Which biaxial strain in the (001) plane brings the density of SiGe (Cm) to 3.750 g/cm³? We accept results within 0.005 g/cm³. Each run is done with the chgnet package at the CHGNet 0.3.0 level. The list of possible settings is fixed: 0, +1, +2 and +3 %. Runs at other settings are not possible.

The search begins at 0 %, with a result of 3.790 g/cm³. The last result is too high. The relevant physics is that stretching a crystal usually lowers its density. +1 % lies on the side this suggests. Its result is 3.766 g/cm³. A linear estimate from the last two points puts the target near +1.7 %. We run +2 %, the closest setting. It gives 3.740 g/cm³. No setting reaches the target of 3.750 g/cm³. The results for +1 % and +2 % lie on either side of it. Neither is within the tolerance. The closest is +2 %, with 3.740 g/cm³. A straight line between the two results reaches the target at about +1.6 %.